# How I found the pressure for a chosen minimum direct gap in In3TeSeS (Cm)

Here the goal is a minimum direct gap of 0.229 eV for In3TeSeS (Cm), to within 0.001 eV, by adjusting the pressure. I did the calculations with LDA in VASP 6.6.1. The structures were relaxed beforehand with r2SCAN+D3(BJ), not with the method used for these values. I can only run the calculations at 0, 1.5, 3 and 4.5 GPa, so the answer has to come from one of those settings.

My first run was at 3 GPa, which gives 0.232 eV.

That is too high, and one run doesn't tell me which way to go, so I made a second run at 4.5 GPa. It gives 0.229 eV.

That falls inside the tolerance, and the search took two runs in total.